**Finding the biaxial strain in the (0001) plane at which GaSe (P6_3mc) reaches a given volume per atom**

Exercise: at which biaxial strain in the (0001) plane does the volume per atom of GaSe (P6_3mc) reach 25.333 Å³, within 0.100 Å³? We answer this with PBE+D3(BJ) calculations in GPAW 26.7.0. Consider only 0, +1.5, +3 and +4.5 %, since runs at any other setting are not possible here.

The run at 0 % returns 24.598 Å³. The current result is too low. It is known that stretching a crystal usually gives it more volume. The search therefore moves to +3 %, which gives 25.609 Å³. From the last two runs, a linear estimate gives +2.2 %. The run at the nearest setting, +1.5 %, yields 25.108 Å³. No available setting meets the tolerance. The target 25.333 Å³ falls between the results for +1.5 % and +3 %, which are adjacent settings. The closest result is 25.108 Å³, at +1.5 %. A straight line between the two results gives about +2.2 % for the target.

The runs described above are listed below in the order in which they were made.

| strain (%) | volume per atom (Å³) |
|---|---|
| 0 | 24.598 |
| 3 | 25.609 |
| 1.5 | 25.108 |